### Looking through crystals that contain phosphorus for a crystal of the right formation energy

The task is to pick, from 12 crystals that contain phosphorus, a crystal whose formation energy is −0.7908 eV/atom, within 0.0300 eV/atom. The formation energy is computed with PBE in SIESTA, one candidate after another. From earlier calculations, the volume per atom of each candidate is already known:

| candidate | volume per atom (Å³) |
|---|---|
| Al4InSb2P3 (Cm) | 25.7 |
| Hf2Pb2P3Cl3 (P-6m2) | 23.5 |
| CdP2 (P4_32_12) | 24.1 |
| Cd2PCl (P3m1) | 29.2 |
| Ta2NbMoP4 (Pm) | 15.9 |
| Cu3BiP (Pmm2) | 18.6 |
| Ta5NbP6 (P-6) | 18.2 |
| Au4Pb2SbP3 (Cm) | 24.1 |
| ScPO4 (I4_1/amd) | 10.8 |
| TaNb2VAs2P2 (Pmn2_1) | 16.4 |
| Ga5Sb4P (R3m) | 28.7 |
| Al3AsPN (P3m1) | 18.2 |

Earlier results show that, for crystals that contain phosphorus, those with a larger volume per atom mostly have a higher formation energy. The choice of candidates follows this.

1. For the first calculation I took Cu3BiP. The result is 0.2309 eV/atom.
2. That is too high, so the next candidate should have a smaller volume per atom: ScPO4, with 10.8 Å³. It gives −2.9151 eV/atom.
3. The linear estimate from the last two results is a volume per atom of roughly 16.1 Å³. Ta2NbMoP4, with 15.9 Å³, is the closest of those left, and its result is −0.7941 eV/atom.

That is within tolerance, so this crystal is the answer to the search.